For ZrHf2O6 (P-3m1), we vary the pressure and calculate the lattice parameter c with PET-OMAD-S in UPET until it meets 8.698 Å, within 0.010 Å. The available runs cover 0, 5, 10 and 15 GPa and no other settings.

A first run at 15 GPa returns 8.580 Å.

The current result is too low, and pressure usually shortens the lattice parameters. The next run therefore uses 10 GPa and yields 8.626 Å.

From a linear estimate on the last two points, the target lies at about 2.2 GPa. The run at the nearest setting, 0 GPa, gives 8.727 Å.

A linear estimate from the last two runs puts the target near 2.9 GPa. We run at 5 GPa, the closest available setting, and obtain 8.674 Å.

The target of 8.698 Å lies between the results for 0 GPa and 5 GPa, which are neighbouring settings, but neither result falls within the tolerance. The closest is 5 GPa, with 8.674 Å. A straight line between the two results reaches the target at about 2.7 GPa.

The following table collects every run from this report in the order of execution.

```
pressure (GPa)  c (Å)
15              8.580
10              8.626
0               8.727
5               8.674
```